This entry looks for a formation energy of −0.136 eV/atom, to within 0.030 eV/atom, among 12 crystals of space group Cm that contain nitrogen, calculating one candidate at a time with PET-OMAD-S in UPET.

Volumes per atom for each candidate, from earlier calculations:

| candidate | volume per atom (Å³) |
|---|---|
| Al2Ga2AsN3 | 13.38 |
| Ga3InAsN3 | 16.25 |
| HfNbN2 | 10.96 |
| Al2In3SbN4 | 16.03 |
| Al3Ga3PN5 | 12.26 |
| YGaN2 | 14.10 |
| AlIn2As2N | 21.35 |
| YAl2InN4 | 13.46 |
| AlSbN2 | 15.00 |
| YAl2Ga3N6 | 12.00 |
| AlGa3B2N6 | 9.32 |
| TiWN | 11.86 |

Among crystals of space group Cm that contain nitrogen, a larger volume per atom has mostly gone with a higher formation energy in earlier results, so the choice is made with that in mind.

First candidate: TiWN, with a formation energy of −1.006 eV/atom. With the value too low, Ga3InAsN3 comes next for its larger volume per atom of 16.25 Å³, and it gives −0.116 eV/atom. Found it. This crystal meets the tolerance after two runs.